The task: find among 8 crystals of space group P2/c that contain oxygen one whose maximum atomic spin moment is 3.8 μB, within 0.2 μB. I worked through the candidates one at a time with PBEsol in the unnamed code. Before choosing, it helps to look at the volume per atom of the candidates, which earlier calculations have already supplied. The table below gathers them.

| candidate | volume per atom (Å³) |
|---|---|
| MnWO4 | 11.188 |
| DyTaO4 | 12.156 |
| DyNbO4 | 12.082 |
| NbNiO4 | 10.123 |
| NiWO4 | 10.389 |
| CuWO4 | 10.690 |
| NbMnO4 | 10.622 |
| NbFeO4 | 10.799 |

In earlier results for crystals of space group P2/c that contain oxygen, a larger volume per atom is mostly paired with a larger maximum atomic spin moment. I used that pattern to decide which candidate to try. I started with NiWO4, which gives 1.5 μB. Since the value is too low, I chose MnWO4, with a volume per atom of 11.188 Å³, which is larger. The result is 4.1 μB. That is too high, so next comes a crystal with a smaller volume per atom: NbFeO4, with 10.799 Å³. It gives 3.7 μB. That value is what I was looking for, so the search ends with this crystal.